This section determines the share of Pb replaced by Sn required for Pb4SeS3 (Pm-3m) to reach a mean nearest-neighbour distance of 2.942 Å within 0.004 Å. All runs were performed in UPET at the PET-MAD-S 1.6 level. Only the settings 0, 25, 50, 75 and 100 % can be used for the runs.

Starting at 50 % gave 2.975 Å. A value above the target was obtained, and one run alone gives no direction, so 0 % was tried next, with the result 3.017 Å. A linear estimate from the last two results places the target near 89 %. The closest available setting is 100 %, which gave 2.941 Å. The target of 2.942 Å is thereby met within the tolerance, and the search was stopped.